The task is to identify which of 12 crystals of space group I-4 reaches an elastic constant C12 of 26 GPa within 6 GPa. Calculations with SevenNet-0 in SevenNet treat one candidate at a time.

The table below lists the mean nearest-neighbour distance of every candidate, taken from earlier calculations.

```
candidate   mean nearest-neighbour distance (Å)
Mg2SiSnAs4                               2.4874
Al5As4P                                  2.4316
Lu2NbVO8                                 1.9050
MgGa2Te4                                 2.6963
HfSi2SnO8                                1.7461
WPb2TeO8                                 1.9804
Mg2SiSnN4                                1.9011
Al4GaP5                                  2.3813
MgGa2Se4                                 2.4772
Zr2HfSiO8                                1.8940
Sm2NbVO8                                 1.9200
ZnAlGaSe4                                2.4455
```

Within crystals of space group I-4, earlier results link a larger mean nearest-neighbour distance to a smaller value of elastic constant C12 in most cases. The candidates are chosen accordingly.

Starting with MgGa2Te4, the elastic constant C12 is found to be 17 GPa. To raise the value, the next candidate is MgGa2Se4, with a smaller mean nearest-neighbour distance of 2.4772 Å. Its result is 24 GPa. This is the crystal that was looked for, and the search ends.